In this section I look among 11 crystals of space group C2/m for one whose Young's modulus is 49.69 GPa, to within 2.00 GPa. Each candidate was calculated in turn with PET-MAD-S 1.6+D3(BJ), using UPET 0.3.1.

For each candidate I already have the formation energy from previous calculations, which the following table lists.

| candidate | formation energy (eV/atom) |
|---|---|
| Sr2TaInN4 | -0.9712 |
| HfPtS4 | -1.1199 |
| Sn2Se3S | -0.4723 |
| Zr4Hf3SnS16 | -1.7242 |
| Sn3Se2S4 | -0.5392 |
| BiBr3 | -1.0387 |
| Sb2Te2Se | -0.1823 |
| Rb4PdPtC4 | -0.1125 |
| Sb4Te5Se | -0.1826 |
| Li2ScBiS4 | -1.5306 |
| Li4AgF5 | -2.7622 |

Earlier results for crystals of space group C2/m show that those with a higher formation energy mostly have a lower Young's modulus. I use this to guide the choice of the next candidate.

The search starts with Sb2Te2Se. Its Young's modulus is 44.68 GPa. Too low. The next choice is therefore Sb4Te5Se, with a lower formation energy of -0.1826 eV/atom. Its result is 43.95 GPa. The result for Sb4Te5Se moved away from the target, contrary to the rule of thumb, so the formation energy is evidently not all that matters. I continue the search nonetheless. As the value is too low, I went on to Sn2Se3S, whose formation energy of -0.4723 eV/atom is lower. The calculation gives 50.08 GPa. This is the crystal I was looking for, so the search ends here, after three runs.